The target is a band gap of 0.57 eV, within 0.07 eV, and the candidates are 11 crystals of space group Pnnm. Calculations with HSE06 in VASP 6.6.1 are run for one candidate after another. The calculations start from structures that were relaxed earlier with PBE. The candidates are listed below together with their mean atomic mass, which does not need to be calculated.

| candidate | mean atomic mass (u) |
|---|---|
| CoTe2 | 105 |
| RuSb2 | 115 |
| AlGaCu2O4 | 36 |
| La4Se3N2 | 91 |
| RuAs2 | 84 |
| La4S3N2 | 76 |
| La4Te3N2 | 107 |
| AlInCu2O4 | 42 |
| FeP2 | 39 |
| RuSe2 | 86 |
| InS | 73 |

Among crystals of space group Pnnm, a higher mean atomic mass has mostly gone with a smaller band gap in earlier results. This trend guides the choice of candidates.

1. The first calculation is for FeP2. Its band gap comes out as 1.74 eV.
2. Since the value is too high, a candidate with a higher mean atomic mass is chosen next. This is La4S3N2, whose mean atomic mass is 76 u, and its result is 2.00 eV.
3. Contrary to the rule of thumb, La4S3N2 lies further from the target than the previous candidate. This shows that the mean atomic mass is not the only factor, and the search goes on. To bring the value down, the next candidate should have a higher mean atomic mass. The choice is RuSb2, at 115 u, which gives 0.57 eV.

This crystal is the one that was looked for, so the search ends here.